**Adjusting strain along [0001] under uniaxial stress to reach a chosen maximum zone-centre phonon frequency without LO shift in AlN (wurtzite)**

The task was to determine at which strain along [0001] under uniaxial stress AlN (wurtzite) has a maximum zone-centre phonon frequency without LO shift of 702.5 cm⁻¹ to within 1.0 cm⁻¹. I answered it with PBE runs in Quantum ESPRESSO. In this setup, runs are possible only at -1.6, -0.8, 0, +0.8 and +1.6 %.

I started at -1.6 % and obtained 717.9 cm⁻¹. Because the first result was too high at the extreme setting, only one side of the range is left to search. I took -0.8 % next and obtained 712.7 cm⁻¹. A straight line through the last two runs reaches the target at about +0.77 %. The nearest available setting is +0.8 %, which gave 700.1 cm⁻¹. Since -0.8 % and +0.8 % bracket the target, I tried 0 %, between them, and got 706.1 cm⁻¹. I found no setting that gives 702.5 cm⁻¹ within the tolerance. The settings 0 % and +0.8 % are adjacent, and their results lie on either side of the target without reaching it. Of the two, +0.8 % comes closest with 700.1 cm⁻¹. Interpolating linearly, the target would be reached at about +0.48 %.